The question addressed here is at which strain along [0001] under uniaxial stress the band gap of AlGaInN3 (P3m1) reaches 0.41 eV, within 0.01 eV, and calculations with VASP at the PBEsol level are used to answer it. It should be kept in mind that the available settings are limited to 0, +1.2, +2.4 and +3.6 %.

Starting at +3.6 %, one obtains 0.21 eV. A value that is too low at the very end of the range leaves only the settings on one side to be tried, and the search accordingly moved to +2.4 %, where the result was 0.31 eV. Linear estimation from the two most recent results places the target near +1.2 %. The closest setting on offer is +1.2 %, where the result is 0.41 eV. This value is within the tolerance of the target, so no further runs were needed, and the search was complete after three runs.

For reference, the table below lists every run discussed so far, arranged in the sequence in which it was performed.

| strain (%) | band gap (eV) |
|---|---|
| 3.6 | 0.21 |
| 2.4 | 0.31 |
| 1.2 | 0.41 |